The aim is to find the share of Ca replaced by Zn at which CaF2 (fluorite) has a band gap of 3.6 eV, within 0.1 eV. The band gap is calculated with LDA in FLEUR MaX-R8.1. The geometries were taken from an earlier relaxation with r2SCAN. Calculations are available only at 0, 25, 50, 75 and 100 %.

At 0 %, the first run yields 7.0 eV.

The value from the first run, at the end of the range, is too high. The search therefore continues on the one remaining side with 50 %, which yields 4.1 eV.

The target is not yet reached in this direction. At 75 %, further on, the value is 3.6 eV.

The target value 3.6 eV is reached within the tolerance, which ends the search.